**The strain normal to the plane of Ge5Sn (C2/m) as a function of biaxial strain in the (001) plane**

The question is this. At which biaxial strain in the (001) plane does the strain normal to the plane of Ge5Sn (C2/m) reach -0.601 %, within 0.070 %? We answer it with calculations using PBE in VASP. Not every setting can be computed. The runs are limited to -1, -0.5, +0.5 and +1 %.

The first run, at -1 %, gives 0.709 %. Here the result is too high. Since a crystal that is stretched in a plane usually gets thinner across it, we can tell where to look rather than guess. The next run uses -0.5 %, and it yields 0.378 %. Following the straight line through the last two runs leads to about +0.98 %. So the next run is at +1 %, which yields -0.630 %. The run at +1 % gives -0.630 %, which is close enough to -0.601 %. The search ends after three runs.

For reference, all of these runs are collected in the table that follows. They appear in the order in which they were carried out.

\begin{tabular}{lr}
\hline
strain (\%) & normal strain (\%) \\
\hline
-1 & 0.709 \\
-0.5 & 0.378 \\
1 & -0.630 \\
\hline
\end{tabular}